**Finding the biaxial strain in the (0001) plane that gives GaInO3 (R32) a chosen mean nearest-neighbour distance**

Task: find the biaxial strain in the (0001) plane at which GaInO3 (R32) has a mean nearest-neighbour distance of 2.0478 Å, give or take 0.0010 Å. Each run uses PBE in VASP 6.6.1. The available settings are -2.25, -1.5, -0.75 and 0 %. No others can be run.

To begin, we take -1.5 %. This yields 2.0441 Å. So far the value is too low. Since stretching a crystal usually moves its atoms apart, the search moves to 0 %. The result is 2.0574 Å. A straight line through the last two runs reaches the target at about -1.08 %. The nearest setting available is -0.75 %. It gives 2.0506 Å. We stop here with no setting found. Between the neighbours -1.5 % and -0.75 %, the results straddle 2.0478 Å. Neither is within the tolerance. -0.75 % is nearest, giving 2.0506 Å. A straight line through both results hits the target at around -1.07 %.